Using CP2K with LDA, we search for the biaxial strain in the (001) plane at which the maximum zone-centre phonon frequency without LO shift of SnO2 (rutile) comes to 778.8 cm⁻¹ within 3.0 cm⁻¹. Runs are only possible at the following settings: -1.6, -0.8, 0, +0.8 and +1.6 %.

The search begins at +0.8 %, with a result of 735.0 cm⁻¹. That falls short of the target, but with one point we cannot say which way to move. A run at +1.6 % gives 721.3 cm⁻¹. A linear estimate through the two most recent results points to about -1.76 %. At -1.6 %, the nearest setting available, we get 777.5 cm⁻¹. This meets the tolerance, and the search ends here, having taken three runs in total.